In this example we ask which of 12 crystals of three elements has a transverse speed of sound of 2.219 km/s, within 0.090 km/s. The transverse speed of sound is calculated for one candidate at a time, using PBE in CP2K. Before we begin, it is helpful to see the mean nearest-neighbour distance of each candidate. The values in the table come from earlier calculations.

```
candidate	structure	mean nearest-neighbour distance (Å)
MgCuSb	half-Heusler	2.74
GaAuTe2	R3m	2.71
NiRuGe2	P2_1	2.45
ReMoO6	P4mm	1.83
GaAlSb2	P3m1	2.70
Sc3AlSi	Pm-3m	2.69
Na2BrCl	P4/mmm	2.95
Lu2Hf2O7	Fd-3m	2.11
Ti4C3N	Pm-3m	2.16
CdAs2O6	P-31m	1.93
TiNbRu2	P4/mmm	2.69
LaYCl6	P-6	2.88
```

For crystals of three elements, earlier results suggest a simple rule: where the mean nearest-neighbour distance is larger, the transverse speed of sound is mostly lower. We let this rule guide the search. We begin with NiRuGe2. Its transverse speed of sound comes out as 2.664 km/s. The result lies above the target. We therefore turn to TiNbRu2, which has a larger mean nearest-neighbour distance of 2.69 Å, and obtain 3.000 km/s. Here the rule of thumb fails: the result for TiNbRu2 is further from the target. The mean nearest-neighbour distance is a useful guide, but not a complete one. We are above the target, so we look for a larger mean nearest-neighbour distance. The choice falls on Na2BrCl, with 2.95 Å, which gives 2.244 km/s. This is the crystal we were looking for, and the search ends here after three runs.